Here the task is to find which biaxial strain in the (100) plane gives In2SiGeO7 (Cm) a strain normal to the plane of 1.671 %, within 0.200 %, and PBEsol calculations in VASP 6.6.1 do the work. Now, runs can be done at -1.6, -0.8, +0.8 and +1.6 %, but not at any other setting.

The first run is at -0.8 %, and it comes out at 0.836 %.

What we have so far is too low. Physics helps here: a crystal that is stretched in a plane usually gets thinner across it. Following that, the next setting is -1.6 %, and it gives 1.651 %. So we have hit the target of 1.671 % within the tolerance, and it took two runs in total.